# Picking one of the crystals of two elements to match a maximum zone-centre phonon frequency without LO shift

Question: which of 8 crystals of two elements has a maximum zone-centre phonon frequency without LO shift of 164.3 cm⁻¹, within 6.0 cm⁻¹? Maximum zone-centre phonon frequency without LO shift was calculated one candidate at a time with PBE+SOC in VASP 6.6.1.

The table lists the candidates and their mean atomic mass, which is known in advance.

```json
[
  {"candidate": "InSb (zinc blende)", "mean atomic mass (u)": 118.29},
  {"candidate": "HfC (zinc blende)", "mean atomic mass (u)": 95.25},
  {"candidate": "PbS (rock salt)", "mean atomic mass (u)": 119.63},
  {"candidate": "AlCu (CsCl type)", "mean atomic mass (u)": 45.26},
  {"candidate": "AlRh (CsCl type)", "mean atomic mass (u)": 64.95},
  {"candidate": "GaSb (zinc blende)", "mean atomic mass (u)": 95.74},
  {"candidate": "AlNi (CsCl type)", "mean atomic mass (u)": 42.84},
  {"candidate": "AlSb (zinc blende)", "mean atomic mass (u)": 74.37}
]
```

For crystals of two elements, previous results show a trend: higher mean atomic mass, mostly lower maximum zone-centre phonon frequency without LO shift. The choice of candidates follows it. The first run, for AlRh, gives 276.1 cm⁻¹. Above target, so the next candidate has a higher mean atomic mass: HfC at 95.25 u. It gives 548.1 cm⁻¹. Contrary to the rule of thumb, HfC lands further from the target, so more than mean atomic mass matters. Since the value is too high, a higher mean atomic mass is needed. PbS, with 119.63 u, gives 46.0 cm⁻¹. A linear estimate through the last two runs gives about 113.89 u in mean atomic mass. The closest candidate not yet run is InSb, at 118.29 u. It gives 164.1 cm⁻¹. This crystal meets the target within the tolerance. Total: four runs.